The aim is to find, among 13 crystals of space group P-4m2, one with a maximum atomic spin moment of 3.6 μB within 0.1 μB. Candidates are calculated one by one using PBE in Quantum ESPRESSO 7.5.

Each candidate's mean nearest-neighbour distance has already been calculated. The values are summarised in the table below.

\begin{tabular}{lr}
\hline
candidate & mean nearest-neighbour distance (Å) \\
\hline
RbGaCuN2 & 2.240 \\
CrFeNi3Pt3 & 2.602 \\
FeCoNi3Pt3 & 2.601 \\
Mn2Ni3Au3 & 2.671 \\
TiNb3Co8 & 2.497 \\
TiAlAs2 & 2.503 \\
Cr3Ga2Fe3C2 & 2.061 \\
Hf2CoNi3Si4 & 2.386 \\
MnFe3CoNi3 & 2.486 \\
TiNbO4 & 1.964 \\
La2MnRuSi2 & 2.670 \\
Mn2TeSe & 2.630 \\
VFeN2 & 1.868 \\
\hline
\end{tabular}

Among crystals of space group P-4m2, a larger mean nearest-neighbour distance has mostly gone with a larger maximum atomic spin moment in earlier results. The search uses this to decide which candidate to try.

We begin with TiNbO4, which gives 0.4 μB. Too low. The next choice is TiAlAs2, whose mean nearest-neighbour distance of 2.503 Å is larger, and it yields 0.7 μB. As the value falls short of the target, a crystal with a larger mean nearest-neighbour distance is chosen next. This is Mn2Ni3Au3, at 2.671 Å, and the result is 3.9 μB. Linear estimate for the mean nearest-neighbour distance at the target: about 2.655 Å. Nearest remaining candidate: La2MnRuSi2, at 2.670 Å, giving 2.4 μB. The search ends here without a match. On the basis of the results so far and the rule guiding the search, the wanted crystal should have a mean nearest-neighbour distance between 2.670 Å and 2.671 Å, but none of the candidates not yet calculated falls in that range. The closest result was that of Mn2Ni3Au3, at 3.9 μB.